Which of 10 films with (11-20) faces has a surface energy of 1.354 J/m², within 0.040 J/m²? To answer this, we run PBE calculations in CP2K, one candidate at a time.

Each candidate's mean nearest-neighbour distance is known from earlier calculations. The values are as follows.

| candidate | crystal structure | film | mean nearest-neighbour distance (Å) |
|---|---|---|---|
| AlInCdO4(11-20) | R3m | 8.4 Å | 1.9894 |
| SnPbTe2(11-20) | R-3m | 6.9 Å | 3.1555 |
| MoC(11-20) | WC type | 5.8 Å | 2.0995 |
| NbSiGeC(11-20) | P3m1 | 7.3 Å | 2.1068 |
| ScAlN2(11-20) | R3m | 11.5 Å | 1.9308 |
| LaCuO2(11-20) | R-3m | 5.7 Å | 1.9481 |
| NbVN2(11-20) | P3m1 | 6.2 Å | 1.8995 |
| BaHfS3(11-20) | P3m1 | 8.9 Å | 2.5629 |
| SiGe2Pb(11-20) | R3m | 4.2 Å | 2.4978 |
| CaSiGe(11-20) | R3m | 3.9 Å | 2.5612 |

Among films with (11-20) faces, a larger mean nearest-neighbour distance mostly goes with a lower surface energy, according to earlier results. This guides which candidate I pick next.

We begin the search with SiGe2Pb(11-20). Its surface energy comes out as 0.533 J/m². With the result below the target, we turn to a smaller mean nearest-neighbour distance. The candidate NbSiGeC(11-20) has a mean nearest-neighbour distance of 2.1068 Å and gives 0.992 J/m². This is below the target, so we pick a crystal with a smaller mean nearest-neighbour distance next: LaCuO2(11-20), with a mean nearest-neighbour distance of 1.9481 Å. It gives 0.788 J/m². With LaCuO2(11-20), the result moves the wrong way, contrary to the rule of thumb. This shows that more than the mean nearest-neighbour distance matters, so we keep searching. Since the last value is too low, the next candidate is NbVN2(11-20), with a smaller mean nearest-neighbour distance of 1.8995 Å. We obtain 1.375 J/m². The search stops here, after four runs, because this crystal meets the target closely enough.